Al4As3P (R3m): tuning the mean nearest-neighbour distance through the biaxial strain in the (0001) plane

Calculations with GFN1-xTB in tblite are used to find a biaxial strain in the (0001) plane for Al4As3P (R3m). At that setting, the mean nearest-neighbour distance should equal 2.398 Å within 0.002 Å. Only the settings -3, -1.5, 0, +1.5 and +3 % can be computed. Values between them are not available.

The first run, at -3 %, gives 2.368 Å. So far the result is too low. It is known that stretching a crystal usually moves its atoms apart. The search therefore moves to -1.5 %. The value there is 2.384 Å. The last two runs define a straight line. It meets the target at roughly -0.2 %. The closest setting available is 0 %, with a result of 2.399 Å. This is within the tolerance. No further run is needed.

All runs are collected in the following table. They appear in the order of calculation.

```
strain (%)  mean nearest-neighbour distance (Å)
-3                                        2.368
-1.5                                      2.384
0                                         2.399
```